Selection by basal-plane lattice thermal conductivity at 300 K among crystals of two elements

The aim is to find which of 14 crystals of two elements has a basal-plane lattice thermal conductivity at 300 K of 68.0 W/(m K), within 8.0 W/(m K). The basal-plane lattice thermal conductivity at 300 K is calculated for one candidate at a time with PET-MAD-S 1.6+D3(BJ) in UPET.

Known values of the mean atomic mass for all candidates are given in the table.

| candidate | structure | mean atomic mass (u) |
|---|---|---|
| HfO2 | rutile | 70 |
| BSe | P-3m1 | 45 |
| LiO | P6_3/mmc | 11 |
| MgTe | wurtzite | 76 |
| BTe | P-3m1 | 69 |
| HfSe2 | CdI2 type | 112 |
| MgS | P4_2/mnm | 28 |
| MgTe | R3m | 76 |
| SiO2 | rutile | 20 |
| NiO2 | CdI2 type | 30 |
| SnSe2 | CdI2 type | 92 |
| PdO2 | CdI2 type | 46 |
| HfS2 | CdI2 type | 81 |
| CdI2 | R-3m | 122 |

Previous results for crystals of two elements show mean atomic mass and basal-plane lattice thermal conductivity at 300 K varying in opposite directions in most cases, those with a higher mean atomic mass having a lower basal-plane lattice thermal conductivity at 300 K. This was used to direct the search. The search begins with HfS2, which gives 16.4 W/(m K). To raise the result, a candidate with a lower mean atomic mass is selected: BTe (69 u), giving 69.9 W/(m K). As the result lies within the tolerance, the search ended with this crystal.